Sought: a crystal, out of 10 crystals of space group P4/mmm, whose shear modulus is within 3.0 GPa of 28.5 GPa. Method: MACE-MPA-0. Program: MACE. One candidate per run. The mean nearest-neighbour distance of each candidate, known from earlier calculations, is listed below.

| candidate | mean nearest-neighbour distance (Å) |
|---|---|
| ZnAlPt6 | 2.762 |
| Cd2SeS | 2.811 |
| Zn4P2S | 2.473 |
| Sr2FeNiO6 | 2.078 |
| CuPt | 2.663 |
| LaPbB12 | 1.890 |
| Ba3ZrHf2O9 | 2.279 |
| NiRu | 2.601 |
| NbRu | 2.764 |
| CdSnS2 | 2.833 |

The selection uses a trend seen in earlier results for crystals of space group P4/mmm: a larger mean nearest-neighbour distance mostly comes with a lower shear modulus. CuPt is taken first. Result: 62.6 GPa. This is too high, so a crystal with a larger mean nearest-neighbour distance is next: Cd2SeS, with a mean nearest-neighbour distance of 2.811 Å. It gives 29.1 GPa. This is within the tolerance of the target, so this crystal is the one sought.